### Screening elemental crystals for a target bulk modulus

Using PET-MAD-S 1.6 in UPET 0.3.1, we calculate the bulk modulus of 12 elemental crystals one by one until we find a bulk modulus of 20 GPa within 5 GPa. The table below lists the volume per atom for each candidate, taken from earlier calculations.

```
candidate      volume per atom (Å³)
Te (P3_121)                   36.52
Cs (bcc)                     117.58
Hf (fcc)                      22.48
Bi (Pm-3m)                    34.45
Ca (fcc)                      43.12
Ta (bcc)                      18.13
Si (P6_3/mmc)                 20.19
Sb (R-3m)                     31.70
Ir (fcc)                      14.29
Zr (hcp)                      23.61
S (P3_121)                    27.61
Al (hcp)                      16.01
```

What we know from elemental crystals is that a larger volume per atom tends to come with a lower bulk modulus. The choice of candidates follows from this.

The first calculation, for Cs, gives 2 GPa.

With the value too low, the next choice is Ca, which has a smaller volume per atom of 43.12 Å³ and gives 18 GPa.

We have found the crystal we were looking for, after two runs.